Search for a chosen volume per atom among crystals of space group Pmm2

A volume per atom of 11.8 Å³, within 0.2 Å³, is sought among 10 crystals of space group Pmm2. Candidates are calculated one after another with EAM in LAMMPS. The table below gives the known mean atomic mass of every candidate.

```
candidate    mean atomic mass (u)
NiAg3                          96
FeCoPt2                       126
Fe4Ni2PdPt                     80
PdPt3Mo2                      147
Fe2Co2Ni7Pt                    70
Fe2Ni4PdPt                     81
Fe2Ni5Pt                       75
CoNi2Pd                        71
Co2Ni2PdPt3                   116
Co6CuPd                        65
```

For crystals of space group Pmm2, earlier results link a higher mean atomic mass with a larger volume per atom in most cases. The choice of the next candidate followed this rule.

First, NiAg3 is tried. It gives a volume per atom of 15.9 Å³. The result is too high. The next crystal, Co6CuPd, has a lower mean atomic mass of 65 u. It yields 11.7 Å³. This crystal is therefore the one sought.